**Finding a target transverse speed of sound among crystals of space group R3m**

Sought is a crystal among 11 crystals of space group R3m whose transverse speed of sound is 3.912 km/s (within 0.070 km/s). Candidates are calculated one after the other with PET-OMat-S, using UPET 0.3.1.

Values of volume per atom, known for each candidate from previous calculations, are summarised in the following table.

```
candidate	volume per atom (Å³)
Al2Co2Cu3	12.4
Cd4Te2SeS	32.0
Ga5As4N	21.3
TaSiC2	12.4
Zn2TeS	24.8
ScGaIn3N5	15.0
ZrHf2Ti2N5	11.0
Zr2FeRuSe2	17.8
HgZnTe2	33.1
Al4CdAs4Se	24.6
Al3Ga4Sb7	30.1
```

Among crystals of space group R3m, a larger volume per atom has mostly been found together with a lower transverse speed of sound in earlier results. The choice of the next candidate was guided by this. First, Al3Ga4Sb7 is tried, giving 2.454 km/s. Since the value is too low, a smaller volume per atom is looked for. Al2Co2Cu3 (12.4 Å³) is chosen and gives 2.682 km/s. The value lies below the target, and a candidate with a smaller volume per atom is taken: ZrHf2Ti2N5 (11.0 Å³), which gives 3.941 km/s. This crystal matches the target of 3.912 km/s within the tolerance and is taken as the result of the search.